Tuning the density of TaNb3O8 (Cmmm) by biaxial strain in the (001) plane

Using SevenNet with SevenNet-l3i5, we search for the biaxial strain in the (001) plane giving TaNb3O8 (Cmmm) a density of 6.54 g/cm³, within 0.01 g/cm³. We can run at -1, 0, +1 and +2 % only.

The first run, at 0 %, gives 6.64 g/cm³. Next comes +1 %, chosen because stretching a crystal usually lowers its density and the value so far is too high. This run gives 6.59 g/cm³. From a straight line through the two latest results, the target should lie near +2.0 %. The closest setting, +2 %, gives 6.54 g/cm³. The target of 6.54 g/cm³ is thus met within the tolerance after three runs.